Screening crystals that contain lanthanum by effective electron mass

Calculations with WC in FLEUR are used, one candidate at a time, to find which of 10 crystals that contain lanthanum reaches an effective electron mass of 0.241 mₑ, allowing 0.040 mₑ. Before these calculations, each structure was relaxed with PBE. The following table gives, for each candidate, the band gap obtained in earlier calculations.

```json
[
  {"candidate": "LaAlO3", "structure": "cubic perovskite", "band gap (eV)": 3.39},
  {"candidate": "La2BeSnO6", "structure": "R-3", "band gap (eV)": 3.66},
  {"candidate": "LiLaSn2O6", "structure": "Fm-3m", "band gap (eV)": 1.30},
  {"candidate": "LaScO3", "structure": "P-3m1", "band gap (eV)": 2.96},
  {"candidate": "LaAgTeS", "structure": "P2_1/c", "band gap (eV)": 0.65},
  {"candidate": "LaYAl2O6", "structure": "R32", "band gap (eV)": 4.49},
  {"candidate": "LaAgTeSe", "structure": "P2_1/c", "band gap (eV)": 0.61},
  {"candidate": "La2GaInO6", "structure": "R-3", "band gap (eV)": 3.01},
  {"candidate": "La2AlBiO6", "structure": "R-3", "band gap (eV)": 1.94},
  {"candidate": "LaClO", "structure": "P4/nmm", "band gap (eV)": 3.99}
]
```

The choice is guided by earlier results for crystals that contain lanthanum, in which the band gap and the effective electron mass mostly rise together.

First to be calculated is La2GaInO6, which comes out at 0.485 mₑ. To bring the result down, a crystal with a smaller band gap is needed, and La2AlBiO6, with a band gap of 1.94 eV, gives 0.871 mₑ. For La2AlBiO6 the result departed from the target against expectation, showing that the band gap is only part of the picture. The search carries on from here. Since the result lies above the target, the next candidate should have a smaller band gap. The crystal LaAgTeSe, with 0.61 eV, gives 0.254 mₑ. This result lies within the tolerance, and the crystal is the one sought.